The question is at which biaxial strain in the (10-10) plane the mean nearest-neighbour distance of TiS (NiAs type) reaches 2.4672 Å, within 0.0010 Å. We answer it with MACE-MPA-0 calculations in MACE 0.3.16. Any run has to use one of -2.4, -1.6, -0.8 and 0 %. Settings in between are not available.

The first calculation is at 0 %, and it gives 2.4767 Å.

The current value is too high, and stretching a crystal usually moves its atoms apart. So the next run uses −1.6 %. The result is 2.4586 Å.

From the last two runs, a straight line gives about −0.84 %. Closest available is −0.8 %, which gives 2.4671 Å.

That is inside the tolerance. No further runs are needed.